**Searching crystals of space group Pm that contain silicon for a target formation energy**

Which of 10 crystals of space group Pm that contain silicon has a formation energy of -0.5744 eV/atom, within 0.0100 eV/atom? We calculate the formation energy for one candidate at a time, with revPBE in SIESTA.

We already know the mean atomic mass for each candidate:

| candidate | mean atomic mass (u) |
|---|---|
| PdIr3Si3Ge | 105.00 |
| Co3NiSi3Ge | 49.05 |
| Ni3PdSi4 | 49.35 |
| Co3PdSi3Ge | 55.01 |
| Co3PtSi3Ge | 66.10 |
| NiIr3Si4 | 93.46 |
| Ni2Pt2Si3Ge | 83.05 |
| PdPt3Si3Ge | 106.07 |
| CoPdPt2Si4 | 83.48 |
| ZrHf3Si2Ge2 | 103.52 |

Earlier results for crystals of space group Pm that contain silicon show that those with a higher mean atomic mass mostly have a lower formation energy. We use this to guide the choice. Co3PdSi3Ge goes first. It gives -0.3713 eV/atom. The result lies above the target. The next candidate needs a higher mean atomic mass. We take NiIr3Si4 (93.46 u) and get -0.6194 eV/atom. A straight line through the two latest results points to a mean atomic mass near 86.49 u. The remaining candidate closest to this is CoPdPt2Si4 (83.48 u). The calculation yields -0.5779 eV/atom. So this crystal is the one we want. The search ends.